Target: an electronic permittivity of 5.11 ± 0.06, sought among 9 crystals that contain strontium. Each candidate is a separate LDA calculation in VASP 6.6.1. The crystal structures had been relaxed beforehand with r2SCAN, not with the method used for these calculations. For each candidate, the minimum direct gap is already known from earlier calculations and is given here.

```
candidate   structure  minimum direct gap (eV)
Sr2TaAlO6       Fm-3m                     3.55
Sr2HfGeO6       Fm-3m                     4.52
SrMgC4           Cmmm                     2.64
SrTi2PbO6        Pmm2                     2.16
Sr3HfTiO7        I4mm                     2.05
Sr2CdSe2F2      P-4m2                     1.68
Sr2TiO4        I4/mmm                     2.08
SrO2             Cmcm                     2.70
Sr2HfSiO6       Fm-3m                     4.16
```

For crystals that contain strontium, earlier results link a larger minimum direct gap to a lower electronic permittivity in most cases, so candidates were chosen with this in mind. The search begins with SrO2, whose electronic permittivity comes out at 2.88. The value is below the target, so Sr2CdSe2F2 is chosen for its smaller minimum direct gap of 1.68 eV. Its result is 5.13. The search ends with this crystal, whose result is within the tolerance.